# Locating the biaxial strain in the (001) plane that yields a desired volume per atom for HfO2 (P2_1/c)

For HfO2 (P2_1/c), we vary the biaxial strain in the (001) plane until the volume per atom matches 11.84 Å³ to within 0.02 Å³, calculated with SevenNet-0 in SevenNet 0.13.0. Only the settings -0.75, 0, +0.75 and +1.5 % are admissible for the calculations.

At −0.75 %, the initial calculation yields 11.53 Å³. +0.75 % is chosen next because the value is too low and stretching a crystal usually gives it more volume. This run gives 11.73 Å³. A linear estimate from the last two points places the target near +1.57 %. We run the closest setting, +1.5 %, and obtain 11.84 Å³. The search is complete after three runs, since this value matches the target within the tolerance.